Which of the 12 crystals that contain aluminium has a band gap of 0.57 eV, within 0.10 eV? We calculate the band gap of one candidate after another with PBEsol+D3 in SIESTA. From earlier calculations, the volume per atom of each candidate is already known, and the values are listed below.

```
candidate   structure  volume per atom (Å³)
Al2O3            R-3c                  8.54
AlGaIn2O6       P-6m2                 11.31
AlAs         wurtzite                 22.94
Al2GaAs3         P3m1                 22.78
InAlSb2           R3m                 31.71
Al2Ga3P5          R3m                 20.27
GaAlN2          P-4m2                 10.87
AlAgS2           R-3m                 18.99
Al6SbAs3N2       P3m1                 19.07
AlGa3In2N6       P31m                 12.47
LaAlS3           R-3c                 20.03
Al6Sb2As3P       Pmm2                 24.32
```

Earlier results for crystals that contain aluminium show that those with a larger volume per atom mostly have a smaller band gap, and we use this to guide the choice of the next candidate. Beginning with GaAlN2, we find a band gap of 2.97 eV. Since the result is above the target, we turn to a crystal with a larger volume per atom, namely Al2Ga3P5 (20.27 Å³). It gives 1.36 eV. Taking the last two results as points on a straight line places the target at a volume per atom near 24.88 Å³. With 24.32 Å³, Al6Sb2As3P is the nearest remaining candidate. It gives 0.80 eV. That is too high, so the next candidate should have a larger volume per atom: InAlSb2, with 31.71 Å³, which gives 0.53 eV. This is the crystal we were looking for, so the search ends here after four runs.